## Finding the share of Se replaced by Cl at which Mg2CdSnSe4 (P4/mmm) has the desired lattice parameter a

Runs with PBEsol in VASP were used to locate the share of Se replaced by Cl at which the lattice parameter a of Mg2CdSnSe4 (P4/mmm) equals 4.014 Å to within 0.003 Å. We can run the calculations at 0, 6.25, 12.5 and 25 % and at no other setting.

Starting at 25 %, the result is 4.047 Å. The first result, taken at the outermost setting, exceeded the target. The search can only move one way from there, so 6.25 % followed, giving 4.019 Å. Drawing a straight line through the last two results gives roughly 2.9 %. The next run is at 0 %, the nearest available setting, and gives 4.006 Å. There is no setting between 0 % and 6.25 %, and the target of 4.014 Å sits between their results without either being within the tolerance. The closest is 6.25 %, giving 4.019 Å. A linear estimate for the target is about 3.8 %.